This search looks for the biaxial strain in the (100) plane at which the minimum direct gap of SrCaGa2H2F8 (I4/mmm) equals 4.46 eV, to within 0.02 eV. All runs are done with PBE in CP2K. The structures come from an earlier relaxation with PBEsol. The search is limited to the settings -2, -1, 0, +1 and +2 %, since runs are possible there and nowhere else.

The search starts at -2 %. The result is 4.82 eV. The result of the first run, taken at an end of the available settings, is too high. This leaves the settings on one side only. With -1 %, the calculation gives 4.71 eV.

A straight line through the last two points crosses the target at about +1.3 %. Of the available settings, +1 % is nearest. It gives 4.53 eV. Drawing a straight line through the last two results puts the target near +1.8 %. The next run is at +2 %, the nearest setting available, and gives 4.45 eV. This is within the tolerance, and the search ends after four runs.

The runs above are gathered in one table, in the order of calculation.

\begin{tabular}{lr}
\hline
strain (\%) & minimum direct gap (eV) \\
\hline
-2 & 4.82 \\
-1 & 4.71 \\
1 & 4.53 \\
2 & 4.45 \\
\hline
\end{tabular}